### Mg4CdTeS4 (R3m): biaxial strain in the (0001) plane required for a target band gap

The question is at which biaxial strain in the (0001) plane the band gap of Mg4CdTeS4 (R3m) reaches 0.67 eV, within 0.02 eV. Calculations with PBE in VASP 6.6.1 answer it. Runs could be performed at -2, -1, 0, +1 and +2 % and at no other settings.

A first calculation at 0 % gives 0.64 eV.

The value is too low, but one run cannot show the direction. A second run at -1 % gives 0.56 eV.

Since the last step went the wrong way, the search turns to +1 %, which gives 0.72 eV.

The search ends without a match. The settings 0 % and +1 % are neighbours whose results bracket the target of 0.67 eV, though both miss the tolerance. The closest result is that of 0 %, at 0.64 eV, and a linear estimate puts the target at about +0.4 %.